Using PET-OMat-S in UPET 0.3.1, I went through 10 crystals of three elements one at a time to find one with an elastic constant C13 of 48.10 GPa, allowing 4.00 GPa.

The table below lists the volume per atom of each candidate, taken from earlier calculations.

\begin{tabular}{lr}
\hline
candidate & volume per atom (Å³) \\
\hline
Cd4HgSe5 (R3m) & 30.1 \\
Cu8Se3S5 (P3m1) & 18.7 \\
Sr2MnS4 (I4/mmm) & 22.9 \\
NiCuSn (P3m1) & 16.0 \\
TiNb4Ru5 (P4/mmm) & 15.8 \\
Mg4CBr4 (I4/mmm) & 20.2 \\
SrVP2 (I4/mmm) & 19.8 \\
Y2AlN3 (I4/mmm) & 13.2 \\
TaMnSi (P-62m) & 13.8 \\
TiAl2Mo (P4/mmm) & 15.8 \\
\hline
\end{tabular}

Among crystals of three elements, earlier results showed volume per atom and elastic constant C13 mostly moving in opposite directions: a larger volume per atom usually meant a lower elastic constant C13. This guided the choice.

The search began with Cd4HgSe5, for which I got 29.26 GPa. That was too low, so I took a crystal with a smaller volume per atom next: Sr2MnS4, with a volume per atom of 22.9 Å³. It gave 38.29 GPa. The result fell short, so the next pick was Mg4CBr4, which has a smaller volume per atom (20.2 Å³). That gave 32.62 GPa. The step to Mg4CBr4 led away from the target, against expectation, so the volume per atom did not tell the whole story. The search continued. Since the value was too low, I went for Cu8Se3S5, with a smaller volume per atom of 18.7 Å³. It came out at 68.38 GPa. A linear estimate from the previous two results put the target at a volume per atom near 19.6 Å³. Next was SrVP2, whose volume per atom of 19.8 Å³ was the closest left, and it came out at 47.12 GPa. Since that was close enough to 48.10 GPa, this crystal was the one sought.